ScGeSnSbSe5 (P3m1): reaching a target density by varying the biaxial strain in the (0001) plane

Question: at which biaxial strain in the (0001) plane does the density of ScGeSnSbSe5 (P3m1) reach 5.22 g/cm³, within 0.01 g/cm³? Calculations with rVV10 in the unnamed plane-wave code answer it. Runs are available only at -2, -1, 0, +1 and +2 %.

The search starts at 0 %. The result is 5.30 g/cm³.

So far the value is too high. The search moves to +2 % because stretching a crystal usually lowers its density. Result: 5.18 g/cm³.

A linear estimate from the last two runs puts the target at about +1.3 %. The next run is at +1 %, the nearest setting. Result: 5.24 g/cm³.

Neither +1 % nor +2 % gives a result within the tolerance, though 5.22 g/cm³ lies between the two. The best available is +1 %, which gives 5.24 g/cm³. Interpolating linearly gives about +1.3 % for the target.